At which strain along [1-100] under uniaxial stress does the uniaxial stress of Co (hcp) come to -6.210 GPa, within 0.600 GPa? This was determined from PBEsol calculations in the unnamed code. Only a fixed set of settings can be used for the runs, namely -2, -1, +1 and +2 %.

The initial run was done at +2 % and yields 5.974 GPa. The value so far is too high. Since more stretching needs more tensile stress, the next run uses +1 %, which gives 3.054 GPa. A linear estimate from the last two runs puts the target at about -2.2 %. The closest setting available, -2 %, was used and gives -6.398 GPa. This falls within the tolerance, so the search is complete after three runs.